Among 15 crystals that contain tellurium I want to find one with an effective electron mass of 0.786 mₑ, within 0.030 mₑ. The effective electron mass is computed with PBE in GPAW 26.7.0 for one candidate after another. I should add that the structures themselves were relaxed earlier with PBEsol, not with the method used for these values. I start from the band gap of the candidates, which is known from earlier calculations:

<table>
<tr><th>candidate</th><th>structure</th><th>band gap (eV)</th></tr>
<tr><td>Zn6Be2TeSeS6</td><td>Pm</td><td>1.032</td></tr>
<tr><td>Mg2ZnHgTe4</td><td>Cm</td><td>0.952</td></tr>
<tr><td>Zn2Cd2Te3Se</td><td>C2</td><td>0.917</td></tr>
<tr><td>Mg4Te3Se</td><td>P3m1</td><td>2.057</td></tr>
<tr><td>Pb4TeSe2S</td><td>P3m1</td><td>0.934</td></tr>
<tr><td>Mg3TeS2</td><td>P31m</td><td>2.321</td></tr>
<tr><td>Al2Ga2CdHgTe8</td><td>C2</td><td>1.294</td></tr>
<tr><td>MgZnCd2Te4</td><td>P3m1</td><td>1.065</td></tr>
<tr><td>WTeO6</td><td>P4mm</td><td>0.465</td></tr>
<tr><td>BeCd3TeSe3</td><td>P3m1</td><td>0.919</td></tr>
<tr><td>Zn6Cd2TeSeS6</td><td>Pm</td><td>0.658</td></tr>
<tr><td>Zn4Be2Te2Se3S</td><td>Cm</td><td>1.060</td></tr>
<tr><td>KNaTeO3</td><td>P3</td><td>3.509</td></tr>
<tr><td>Mg5HgTe3Se2S</td><td>Cm</td><td>1.437</td></tr>
<tr><td>RbBiTe2</td><td>P6_3/mmc</td><td>1.050</td></tr>
</table>

Among crystals that contain tellurium, a larger band gap has mostly gone with a larger effective electron mass in earlier results, so I let that steer the search. For Al2Ga2CdHgTe8, the first candidate, I find 0.146 mₑ. The value falls short, so I look for a larger band gap and pick Mg3TeS2, at 2.321 eV. Its result is 0.250 mₑ. That is too low, so I turn to a crystal with a larger band gap: KNaTeO3, at 3.509 eV. It gives 1.364 mₑ. After three runs, I have to stop the search here. From the results so far and the rule that guided it, the crystal I want should have a band gap between 2.321 eV and 3.509 eV, but none of the candidates I have not yet tried falls in that range. The closest I came was Mg3TeS2, with 0.250 mₑ.